# Crystals that contain gallium: picking a crystal with the desired Debye temperature

Among 11 crystals that contain gallium, I looked for one with a Debye temperature of 370 K to within 7 K, running PET-MAD-S 1.6 in UPET on one candidate after the other.

The table lists the mean nearest-neighbour distance for each candidate, as obtained in earlier calculations.

| candidate | mean nearest-neighbour distance (Å) |
|---|---|
| Ga3In2As2N3 (C2) | 2.1072 |
| AlGa2In4As7 (C2) | 2.5200 |
| Ta3V3GaGe (R3) | 2.5414 |
| Ga2Ag9Sn (P-3m1) | 2.8920 |
| Al2GaInSb4 (Cm) | 2.6813 |
| Li5GaTeN2 (P4/mmm) | 2.1139 |
| YGaAg2H8 (I-4) | 1.8175 |
| AlGa2As2N (P3m1) | 2.1969 |
| GaInBiAs (R3m) | 2.5766 |
| Sc2AlGaN4 (I4/mmm) | 2.0665 |
| GaAlSb2 (P-4m2) | 2.6681 |

The choice follows a trend seen in earlier results for crystals that contain gallium: those with a larger mean nearest-neighbour distance mostly have a lower Debye temperature.

The search begins with GaInBiAs, which gives 213 K. To bring the value up, the next candidate has a smaller mean nearest-neighbour distance: AlGa2As2N (2.1969 Å). The result is 370 K. That is within the tolerance, so this crystal is the one being looked for.